## Finding the strain along [001] under uniaxial stress that sets the mean nearest-neighbour distance of W7Mo (P-4m2)

The task is to find the strain along [001] under uniaxial stress at which W7Mo (P-4m2) has a mean nearest-neighbour distance of 2.5778 Å, within 0.0010 Å. Each trial is a PET-OMAD-S calculation in UPET. Runs are available at -1.6, -0.8, 0, +0.8 and +1.6 % only, so the answer must be sought among these settings.

We begin at 0 % and obtain 2.5844 Å.

It is known that stretching a crystal usually moves its atoms apart. With the present result too high, that points us towards −0.8 %, and the calculation there gives 2.5777 Å. That result is close enough to the target of 2.5778 Å, and the search ends after two runs.